At which share of Ge replaced by Sn does the effective hole mass of SiGe3O8 (P2/m) hit 1.64 mₑ, within 0.01 mₑ? We find out by running rVV10 calculations in VASP. All structures used here come from an earlier relaxation with PBE. Keep in mind that the calculations can only be done at 0, 33.3, 66.7 and 100 %.

Our first run is at 66.7 %. It comes out at 1.45 mₑ.

Too low so far. One run is not enough to know which way to go, so a second one at 0 % follows, giving 1.35 mₑ.

Since the result moved the wrong way, we go to the other side, at 100 %, and get 1.64 mₑ.

Good enough: it is inside the tolerance band around 1.64 mₑ, so no further runs are needed.